Search over strain along [100] under uniaxial stress for TaNbBi2O8 (Pm). Goal: volume per atom = 14.069 Å³ within 0.030 Å³. Runs: PET-OMAD-S, UPET 0.3.1. Runs are available only at -3, -1.5, 0, +1.5 and +3 %.

Run 1, at 0 %: 13.907 Å³.

Because stretching a crystal usually gives it more volume, a value that is too low calls for a step toward +1.5 %. Run at +1.5 %: 14.063 Å³. That meets the tolerance. No further runs needed.